**Screening crystals of space group Cm for a target mean nearest-neighbour distance**

Calculations with PBE in SIESTA are run on 14 crystals of space group Cm in turn. The aim is a mean nearest-neighbour distance of 1.993 Å. The tolerance is 0.030 Å. For all candidates, the mean atomic mass is known in advance. It is listed in the following table.

| candidate | mean atomic mass (u) |
|---|---|
| Zn5CdO6 | 44.6 |
| Si3Ge2Sn3 | 73.2 |
| Si3Ge2SnC2 | 46.5 |
| Al2GaInO6 | 33.5 |
| ZrHf5AlGaN2 | 110.8 |
| AlGaInP3 | 50.7 |
| WMo2Si5Ge | 65.4 |
| Mo3Si5Ge | 55.7 |
| Si2GeSn | 61.9 |
| Ga5InP6 | 54.1 |
| HfTa2PbSe8 | 114.9 |
| Cd2FeAgTe4 | 112.4 |
| CdRh2Ge2Pb | 111.8 |
| HfMo2N3 | 68.7 |

The choice of candidates is guided by earlier results for crystals of space group Cm. In these, the mean nearest-neighbour distance is mostly larger when the mean atomic mass is higher. Candidate one is HfTa2PbSe8. It yields 2.504 Å. The target is lower than this result. The next choice is Si2GeSn, whose mean atomic mass is lower, at 61.9 u. It gives 2.470 Å. The value exceeds the target. A crystal with a lower mean atomic mass is chosen next: Al2GaInO6, at 33.5 u. It gives 1.894 Å. A linear estimate from the last two results points to a mean atomic mass of about 38.4 u. The closest remaining candidate is Zn5CdO6, with 44.6 u. Its result is 2.004 Å. The sought crystal has been found. No further candidates are checked.